The search concerned 12 crystals of space group Cmcm. A mean nearest-neighbour distance of 1.46 Å, with a tolerance of 0.06 Å, was to be found, and the candidates were calculated one at a time at the rev-vdW-DF2 level with Quantum ESPRESSO. Known values of the mean atomic mass for the candidates are listed as follows.

```
candidate	mean atomic mass (u)
KI	83
CuBiSeCl2	84
PbSe	143
Ge2SbS2I3	89
TaPtTe5	145
PbS	120
Ti2TeSeC	63
GeH4	15
TlCl	120
WO2F2	51
SnS	75
PbTe	167
```

The selection is guided by earlier results for crystals of space group Cmcm, in which a higher mean atomic mass mostly went with a larger mean nearest-neighbour distance.

The search was started with Ti2TeSeC. Its mean nearest-neighbour distance was found to be 2.34 Å.

A result above the target was obtained, so GeH4 was selected, having a lower mean atomic mass of 15 u. The calculation gave 1.08 Å.

A result below the target was obtained, so WO2F2 was selected, having a higher mean atomic mass of 51 u. The calculation gave 1.82 Å.

The search was ended without a match. From the results obtained so far and the rule by which the search was guided, the mean atomic mass of the wanted crystal is expected to lie between 15 u and 51 u, but none of the untried candidates falls in that interval. The closest result was obtained for WO2F2, with 1.82 Å.